We have 10 crystals of three elements and want the one with a minimum direct gap of 0.829 eV, allowing 0.100 eV. The minimum direct gap is calculated with rev-vdW-DF2 in CP2K for one candidate at a time.

From earlier calculations we already know the volume per atom of every candidate. Here they are:

```
candidate         structure  volume per atom (Å³)
SnSiO4                F-43m                22.692
BaGeF4               P4/nmm                16.316
Ge2Sb2S5                 Cm                24.370
Zn3CdTe4              P-43m                31.206
KLiTe                P4/nmm                29.378
K2PdCl4              P4/mmm                28.679
SrTiO3     cubic perovskite                12.114
CaTiO3                 Amm2                11.737
Cs2PtF6               P-3m1                18.970
In2BP3                I-4m2                20.788
```

Earlier results for crystals of three elements show that those with a larger volume per atom mostly have a smaller minimum direct gap. We use this to guide the choice.

Starting with KLiTe, we get a minimum direct gap of 2.240 eV.

That is too high, so the next candidate should have a larger volume per atom: Zn3CdTe4, with 31.206 Å³. It gives 0.830 eV.

This lies within the tolerance of the target, so we have found our crystal.